The target is a minimum direct gap of 1.929 eV for GaP (zinc blende), with a tolerance of 0.020 eV. The setting to be varied is the thickness of a film with (110) faces. All runs use r2SCAN in the unnamed plane-wave code. Only the settings 5.8, 9.7, 13.6 and 17.5 Å can be computed. Values between them are not available.

A first calculation at 13.6 Å yields 1.994 eV. The result lies too high. A single run cannot tell us the direction. A second run at 5.8 Å gives 1.064 eV. Between 5.8 Å and 13.6 Å the value must pass the target. The setting 9.7 Å lies in that interval. It gives 1.932 eV. The target of 1.929 eV is thus met. The search required three runs.